### A search over films that contain vanadium for a set density of states near the Fermi level

We have 12 films that contain vanadium. We look for one with a density of states near the Fermi level of 1.31 states/eV per atom, within 0.03 states/eV per atom. Each candidate is calculated separately with PBEsol, using VASP 6.6.1. Each candidate's mean nearest-neighbour distance is known from earlier calculations and is shown in the table.

| candidate | crystal structure | film | mean nearest-neighbour distance (Å) |
|---|---|---|---|
| Ta2VC3(110) | I4/mmm | 4.4 Å | 2.0812 |
| V3B2(100) | P4/mbm | 5.7 Å | 2.0158 |
| VNi2(110) | Immm | 8.1 Å | 2.4081 |
| VFe(110) | CsCl type | 12.0 Å | 2.4012 |
| LiVO2(11-20) | R-3m | 6.9 Å | 1.9115 |
| V2Cr3B10(11-20) | – | 7 Å, V at the surface | 1.8672 |
| HfVNiSi2(100) | I-4m2 | 3.7 Å | 2.3958 |
| VNiPt(100) | Imm2 | 4.0 Å | 2.4193 |
| NbVCN(11-20) | P3m1 | 7.2 Å | 2.0093 |
| VIr(110) | – | 8 Å, Ir at the surface | 2.5930 |
| TiVCN(110) | P4/mmm | 4.1 Å | 1.9938 |
| TaVO4(100) | Cmmm | 13.1 Å | 1.9131 |

Among films that contain vanadium, a larger mean nearest-neighbour distance mostly goes with a higher density of states near the Fermi level. This is known from earlier results, and it guides our choice.

1. First we calculate V2Cr3B10(11-20). This gives 0.67 states/eV per atom.
2. The result lies below the target. So we turn to HfVNiSi2(100), which has a larger mean nearest-neighbour distance of 2.3958 Å. Its value is 1.02 states/eV per atom.
3. Too low. We move to a larger mean nearest-neighbour distance and choose VIr(110) (2.5930 Å). This gives 1.31 states/eV per atom.

This crystal meets the target of 1.31 states/eV per atom. We stop after three runs.